We calculate the minimum direct gap of Na2S (Pnma) with HSE06@PBE in GPAW 26.7.0 at several values of the thickness of a film with (001) faces, and stop when it reaches 2.48 eV within 0.02 eV. The crystal structures come from an earlier relaxation with PBEsol. At present the workflow accepts just the settings 4.2, 8.3, 12.5 and 16.6 Å.

We begin with a run at 12.5 Å, which gives 2.89 eV. Since the value is too high and one point gives no direction, we make a second run at 16.6 Å. It yields 2.91 eV.

We moved the wrong way. A run on the other side, at 4.2 Å, gives 2.47 eV. We meet the target of 2.48 eV at 4.2 Å, with 2.47 eV. This takes three runs altogether.

All runs so far appear in the following table in the order in which they were made.

| thickness (Å) | minimum direct gap (eV) |
|---|---|
| 12.5 | 2.89 |
| 16.6 | 2.91 |
| 4.2 | 2.47 |